**Finding the biaxial strain in the (0001) plane that sets the density of AlGaSbAs (R3m)**

At which biaxial strain in the (0001) plane does the density of AlGaSbAs (R3m) reach 4.36 g/cm³, within 0.01 g/cm³? Calculations with PET-OMat-S in UPET 0.3.1 answer this. Only the values -2, -1, 0, +1 and +2 % can be sampled in the calculations.

At 0 %, the first run gives 4.50 g/cm³. The last value was too high. It is known that stretching a crystal usually lowers its density. This points to +1 % as the next setting. The run gave 4.43 g/cm³. A linear estimate from the last two runs puts the target near +2.0 %. The closest setting is +2 %. It gives 4.36 g/cm³. This result lies close enough to the target of 4.36 g/cm³. The search stops after three runs.